To find, among 15 crystals that contain lead, the one with a minimum direct gap of 2.505 eV, within 0.100 eV, I calculated the candidates one by one using LDA in GPAW 26.7.0. The crystal structures themselves had been relaxed beforehand with r2SCAN.

Below is a table of the candidates with their mean atomic mass, known in advance.

| candidate | mean atomic mass (u) |
|---|---|
| Mg5PbSe3S3 (Cm) | 55 |
| Ga2PbTe4 (Cccm) | 122 |
| CaTi2PbO6 (Amm2) | 44 |
| TiSnPb2O6 (R3m) | 68 |
| Sr2HfPbO6 (P4/mmm) | 66 |
| SrZr2PbO6 (P4/mmm) | 57 |
| Pb2TeSe (Pm) | 155 |
| SrZr2PbO6 (Cmmm) | 57 |
| Cs4SnPb3Br12 (Im-3m) | 112 |
| SrHf2PbO6 (P4/mmm) | 75 |
| BaScNbPbO6 (R3) | 58 |
| PbS (rock salt) | 120 |
| MgPb2TeO6 (Fm-3m) | 66 |
| ZrHf2Pb3O9 (Cm) | 81 |
| PbHCl (P4/nmm) | 81 |

The choice was guided by earlier results for crystals that contain lead, where those with a higher mean atomic mass mostly have a smaller minimum direct gap.

The first candidate was Sr2HfPbO6, with a minimum direct gap of 1.287 eV.

To bring the value up, the next candidate needed a lower mean atomic mass, so I took CaTi2PbO6 (44 u), which gave 2.560 eV.

This is therefore the crystal the search was meant to find, reached after two runs.